### Finding a target lattice parameter a among crystals of space group Pmmm that contain silicon

Out of 12 crystals of space group Pmmm that contain silicon, we look for a crystal whose lattice parameter a comes to 3.3992 Å, allowing 0.0300 Å. Its lattice parameter a is computed candidate by candidate with PBEsol in Quantum ESPRESSO.

For each candidate, the mean atomic mass is known in advance, as shown in the following table.

| candidate | mean atomic mass (u) |
|---|---|
| ZrHfSiGe | 93 |
| Ti2SiSnO8 | 31 |
| HfTi2NbSi4 | 60 |
| Ti3TaSi2Ge2 | 66 |
| ZrTi2VSi2Ge2 | 55 |
| ZrTi2VSi4 | 44 |
| Ti2SiGe | 49 |
| SnSiO4 | 35 |
| Ni3Pd3Si2 | 69 |
| ZrTi3Si4 | 43 |
| Ti2V2PdSi3 | 49 |
| TiVSi2 | 39 |

In earlier results for crystals of space group Pmmm that contain silicon, a higher mean atomic mass has mostly been accompanied by a larger lattice parameter a. We use this trend to decide which of the candidates to examine. We start with Ti2SiGe, for which the calculation gives 3.6280 Å. Because the last value is too high, the next candidate should have a lower mean atomic mass. Ti2SiSnO8, at 31 u, is chosen and yields 2.9327 Å. The linear estimate based on the two most recent results is a mean atomic mass of about 43 u. ZrTi3Si4 comes closest among the remaining crystals, at 43 u, and gives 3.6866 Å. If the last two results are joined by a straight line, the target falls at a mean atomic mass of about 38 u. The nearest candidate still available is TiVSi2, at 39 u, with a result of 3.4031 Å. With that, the search is over, since this crystal matches the target within the tolerance after four runs.